This workflow searches for the shear strain ε_xy that brings the energy above the undeformed crystal of HfC (rock salt) to 3.6 meV/atom (tolerance 0.5 meV/atom). Each run is a PBEsol calculation in the unnamed code. Runs are possible at +0.29, +0.57, +0.86, +1.14, +1.43, +1.71 and +2 % and at no other setting.

The first run, at +0.57 %, gives 0.9 meV/atom. At this point the result is too low. It is known that the energy rises as the crystal is deformed further, so the search moves to +1.43 %, obtaining 5.4 meV/atom. The target is enclosed by the results at +0.57 % and +1.43 %. An intermediate setting, +1.14 %, returns 3.5 meV/atom. With this value inside the tolerance, the workflow finishes.

For reference, the runs are tabulated below in the sequence in which they were made.

```
strain (%)  energy above the undeformed crystal (meV/atom)
0.57                                                   0.9
1.43                                                   5.4
1.14                                                   3.5
```